Screening crystals that contain zinc for a target effective hole mass

Among 10 crystals that contain zinc, the search looks for one with an effective hole mass of 0.21 mₑ, within 0.02 mₑ. Each candidate is calculated separately with PBEsol+D3(BJ) in SIESTA 5.4.2. The crystal structures were relaxed beforehand with a different method, PBEsol.

Earlier calculations give the band gap of each candidate, listed below.

```
candidate,band gap (eV)
Zn3Cd4HgTe8 (C2),0.731
ZnS (P6_3mc),2.424
Mg2Zn3O5 (Cm),1.629
ZnCd3Se4 (Cm),0.770
ZnSiN2 (R-3m),2.423
MgZn6O7 (R3m),0.989
Zn4HgS5 (R3m),1.050
Mg4ZnSnO6 (P2/m),0.999
MgZnCd3Te5 (R3m),0.995
ZnSiCS (R3m),0.814
```

The choice of candidate follows a trend from earlier results for crystals that contain zinc: where the band gap is larger, the effective hole mass is mostly larger as well.

First calculated is Zn3Cd4HgTe8. Its effective hole mass comes out as 0.14 mₑ.

Too low. The next candidate, ZnCd3Se4, has a larger band gap of 0.770 eV and gives 0.20 mₑ.

That is within the tolerance, which ends the search with this crystal.